The task is to find the biaxial strain in the (001) plane at which Al4Sb3As (Amm2) has a volume per atom of 28.41 Å³, to within 0.05 Å³. Calculations with PBE, run in VASP, are used for this. Runs can be carried out at -0.8, 0, +0.8 and +1.6 %, and at no other setting.

A first calculation at +0.8 % gives 28.75 Å³. The current value is too high, and stretching a crystal usually gives it more volume. Accordingly, 0 % is chosen next. It gives 28.51 Å³. The direction was right, but the value is still short of the target. A run further along, at −0.8 %, gives 28.26 Å³. The search ends without a match. Between the neighbouring settings −0.8 % and 0 % the result passes the target of 28.41 Å³, yet both results lie outside the tolerance. 0 % comes closest, at 28.51 Å³. Linear interpolation puts the target at about −0.32 %.